Finding the biaxial strain in the (0001) plane that gives MgBr2 (CdI2 type) a chosen minimum direct gap

At which biaxial strain in the (0001) plane does MgBr2 (CdI2 type) have a minimum direct gap of 6.37 eV, within 0.01 eV? Calculations with G0W0@PBE in ABINIT provide the answer. The geometries entering these calculations come from an earlier relaxation with PBE+D3(BJ). It is worth keeping in mind that the runs are limited to a fixed set of settings, namely -1, -0.5, 0, +0.5 and +1 %.

We start at +1 % and obtain 6.30 eV.

Since the first run, made at the end of the range, gave a value that was too low, every setting that could raise it lies on the same side. We take +0.5 % next and find 6.37 eV. This result is close enough to the target of 6.37 eV, and the search stops after two runs.